One of 15 crystals that contain aluminium is wanted with a longitudinal speed of sound of 8.16 km/s, within 0.20 km/s. Candidates are calculated one at a time with PET-MAD-S 1.6, using UPET. What earlier calculations tell us about the volume per atom of the candidates is summarised in this table.

| candidate | volume per atom (Å³) |
|---|---|
| Al2GaInSb4 (P-4m2) | 30.676 |
| AlIn2Sb2P (P3m1) | 29.791 |
| Ta3Al2C5 (C2/m) | 10.533 |
| Al2SbAs (P3m1) | 26.192 |
| YSc3Al2N6 (Cm) | 11.378 |
| AlGa4N5 (R3m) | 11.187 |
| Sr2VAlO6 (P4/mmm) | 11.006 |
| Al3Cu3Ag (R3m) | 14.238 |
| Al3GaIn2N6 (Cm) | 12.139 |
| LuTa2AlSe8 (Cm) | 26.368 |
| Al2Ga4SbAs3P2 (Cm) | 22.941 |
| AlGaInAs3 (P3m1) | 24.704 |
| AlCuAgIr (P3m1) | 14.437 |
| Al2AsP (P3m1) | 21.734 |
| AlGa2P2N (Cm) | 16.818 |

In earlier calculations on crystals that contain aluminium, a larger volume per atom has mostly been accompanied by a lower longitudinal speed of sound, which gives the search a sensible direction.

1. The first candidate is Al2Ga4SbAs3P2, and its longitudinal speed of sound comes out at 5.22 km/s.
2. The result falls short, which calls for a crystal with a smaller volume per atom. The choice falls on Sr2VAlO6, at 11.006 Å³, and the calculation gives 8.09 km/s.

The result sits close enough to the target to settle the matter, and the search ends with this crystal after two runs.